Locating a target density among crystals of space group P-62m that contain carbon

Calculations with PET-OMat-S in UPET, one candidate at a time, are to find which of 11 crystals of space group P-62m that contain carbon has a density of 8.94 g/cm³ within 0.30 g/cm³.

For all candidates, the mean atomic mass is known in advance:

| candidate | mean atomic mass (u) |
|---|---|
| Ta2CN | 97 |
| ZrRuC | 68 |
| TaC | 96 |
| Ta3Nb2WC6 | 82 |
| Ta4Nb2C3N3 | 82 |
| Ti12Si4BC | 39 |
| Ta3NbW2C6 | 90 |
| Cs3NbAl2C3 | 65 |
| Ti6Si2C | 39 |
| Ni6Si2C | 47 |
| TaNbWC3 | 82 |

For crystals of space group P-62m that contain carbon, earlier results show that a higher mean atomic mass mostly goes with a higher density, and this guides the choice.

The search starts with TaNbWC3, which gives 11.47 g/cm³. Too high. Moving to a lower mean atomic mass, the next candidate is ZrRuC (68 u), which gives 8.83 g/cm³. With this value inside the tolerance, the search is complete after two runs.